We look among 12 crystals that contain magnesium for one whose effective electron mass is 0.370 mₑ, to within 0.020 mₑ. Each candidate is calculated separately with PBEsol in VASP 6.6.1. Earlier calculations give the band gap for each candidate, as follows.

<table>
<tr><th>candidate</th><th>band gap (eV)</th></tr>
<tr><td>Mg2ZnHg2Te5 (Cm)</td><td>0.67</td></tr>
<tr><td>MgZrAl2O6 (P4/mmm)</td><td>1.94</td></tr>
<tr><td>MgGa4CdO8 (F-43m)</td><td>2.29</td></tr>
<tr><td>Cs3Mg3Br7Cl2 (C2/m)</td><td>3.89</td></tr>
<tr><td>Mg6P3Br2Cl (R32)</td><td>0.88</td></tr>
<tr><td>Mg3ZnSe4 (P3m1)</td><td>1.87</td></tr>
<tr><td>Mg5Cd3Se8 (P222)</td><td>1.66</td></tr>
<tr><td>Mg2ZnCdS4 (R-3m)</td><td>1.23</td></tr>
<tr><td>Mg5ZnO6 (Cm)</td><td>2.61</td></tr>
<tr><td>Mg2BeCd4Se7 (R3m)</td><td>0.96</td></tr>
<tr><td>Mg3BeO4 (I-42m)</td><td>3.90</td></tr>
<tr><td>Mg2AlTlBr8 (Cmmm)</td><td>0.97</td></tr>
</table>

For crystals that contain magnesium, earlier results point one way: a larger band gap mostly comes with a larger effective electron mass. The choice of candidate follows this.

1. First candidate: Mg2ZnHg2Te5. Its effective electron mass comes out at 0.073 mₑ.
2. The result is below the target, so we move to a larger band gap. Mg5ZnO6 has 2.61 eV and gives 0.324 mₑ.
3. Too low, so we go to a larger band gap: Cs3Mg3Br7Cl2 (3.89 eV), which gives 0.355 mₑ.

This crystal meets the condition, and the search ends here.